Which of 8 single layers that contain chlorine has an electron affinity of 5.18 eV, within 0.05 eV? Candidates are calculated one at a time with PBEsol in GPAW with local orbitals.

The table below collects the band gap of each candidate, known from previous calculations.

\begin{tabular}{lr}
\hline
candidate & band gap (eV) \\
\hline
ZrSnN2Cl2 & 1.25 \\
RbNbCl6 & 2.05 \\
ZnGeCl6 & 2.60 \\
LiNbCl6 & 2.09 \\
ZnSiCl6 & 3.84 \\
ZnPbCl6 & 1.74 \\
NbAgCl6 & 1.19 \\
ZnSnCl6 & 3.04 \\
\hline
\end{tabular}

Among single layers that contain chlorine, a larger band gap has mostly gone with a smaller electron affinity in earlier results, so the choice is made with that in mind. A first calculation on ZnPbCl6 returns 5.98 eV. Above target, so the next pick is ZnGeCl6, whose band gap, 2.60 eV, is larger. Result: 4.85 eV. A linear estimate from the last two results places the target near a band gap of 2.35 eV. The closest remaining candidate is LiNbCl6 (2.09 eV), which gives 5.17 eV. Found it. This crystal meets the tolerance after three runs.